The task: find the biaxial strain in the (110) plane that gives LaGdAg4Sn4 (P4mm) a density of 8.11 g/cm³, within 0.01 g/cm³. We use SevenNet-0 in SevenNet. Only the settings -1, 0, +1 and +2 % are available for a run, and the search stays within them.

The search begins at 0 %, which gives 8.07 g/cm³. So far the value is too low. We know that stretching a crystal usually lowers its density. This points to −1 % as the next setting, and it yields 8.11 g/cm³. With this value inside the tolerance, no further run is needed.